**Screening crystals that contain lead for a target minimum direct gap**

Of 11 crystals that contain lead, which reaches a minimum direct gap of 0.58 eV (tolerance 0.08 eV)? Each candidate is calculated in turn with WC in GPAW.

Candidates and their mean nearest-neighbour distance from prior calculations:

| candidate | structure | mean nearest-neighbour distance (Å) |
|---|---|---|
| SiPb6O8 | F-43m | 2.004 |
| PbTiO3 | P4mm | 1.998 |
| CdPbSe2 | P-4m2 | 2.721 |
| Li2HfPbSe4 | Pmm2 | 2.703 |
| HgPbTe2 | P6_3mc | 2.887 |
| Ba2ZrPbO6 | Fm-3m | 2.261 |
| Ba3PbO4 | Amm2 | 2.516 |
| Pb3Te2Se | I4/mmm | 3.103 |
| PbZrO3 | cubic perovskite | 2.238 |
| HfPbO3 | P4mm | 2.139 |
| PbTiO3 | cubic perovskite | 2.124 |

The choice of candidate relies on earlier results for crystals that contain lead, in which a larger mean nearest-neighbour distance mostly came with a smaller minimum direct gap.

The first candidate, Ba2ZrPbO6, gives 2.44 eV. The result is too high. The next candidate is Pb3Te2Se, with a larger mean nearest-neighbour distance of 3.103 Å. It gives 0.25 eV. A linear estimate through the last two points gives a mean nearest-neighbour distance of about 2.976 Å. Candidate HgPbTe2 (2.887 Å) is nearest and gives 0.54 eV. This crystal meets the target within tolerance, found after three runs. End of search.